Searching over the number of layers for a wanted band gap of SnSeS (P3m1)

For SnSeS (P3m1), we want to find the number of layers at which the band gap comes to 1.95 eV, within 0.03 eV. We answer this with calculations using PBE0@PBE in GPAW. Before these calculations, the crystal structures had been relaxed with PBE+D3(BJ). Before we look for an answer, keep in mind that calculations can only be run at a fixed set of settings, namely 1, 2, 3 and 4 layers.

Our first calculation is at 1 layer, and the result is 2.31 eV. With 2 layers, the next run gives 2.15 eV. We chose this setting because the first run, made at one end of the range, gave a value that was too high, which leaves only the settings on one side.

The value moved toward the target without reaching it. The next run goes further, to 3 layers, and gives 1.96 eV. This is within the tolerance, so we stop. In total the search needed three runs.